The question here is at which biaxial strain in the (001) plane the volume per atom of Li2GaRh (F-43m) reaches 13.096 Å³, within 0.020 Å³. We answer it with N12 calculations in VASP. Runs can be done at -2.4, -1.2, 0, +1.2 and +2.4 %, but not at any setting in between or beyond.

A first calculation at +1.2 % yields 13.047 Å³.

The value we have is too low, and we know that stretching a crystal usually gives it more volume. That points us to +2.4 %. This run gives 13.171 Å³.

We stop here without a hit. The results for +1.2 % and +2.4 % bracket 13.096 Å³, and no setting lies between these two. Neither is within the tolerance. The closer one is +1.2 %, giving 13.047 Å³, and a straight-line estimate puts the target at about +1.7 %.